Finding the biaxial strain in the (110) plane that gives Y2O3 (P-42_1c) a chosen band gap

The aim is to find the biaxial strain in the (110) plane at which Y2O3 (P-42_1c) has a band gap of 3.376 eV, within 0.004 eV. The runs were made with PBEsol in VASP 6.6.1. The choice is limited to 0, +0.8, +1.6 and +2.4 %, since these are the only settings at which runs can be made.

The search starts at +2.4 %, with a result of 3.319 eV.
The first run used a setting at one end of the available range, and its result was too low. Only settings on one side of it remain, so the next run uses +0.8 %, which gives 3.378 eV.
The result lies within the tolerance, and the search stops here.